At which strain along [001] under uniaxial stress does the density of Sr2HfFeO6 (Fm-3m) reach 6.481 g/cm³, within 0.005 g/cm³? To answer this, calculations with MACE-MPA-0 in MACE 0.3.16 are run at several settings. Runs can be made at -2, -1, 0, +1 and +2 %, but not at values in between or beyond these.

Starting at +2 %, we obtain 6.386 g/cm³. The result up to this point is too low. It is known that stretching a crystal usually lowers its density, so the setting has to be shifted accordingly, and with 0 % the calculation gives 6.428 g/cm³. From the last two points, a straight line hits the target at about -2.5 %. Running at -2 %, as close as the settings allow, yields 6.483 g/cm³. The run at -2 % gives 6.483 g/cm³, which meets the target of 6.481 g/cm³. In total, three runs were needed.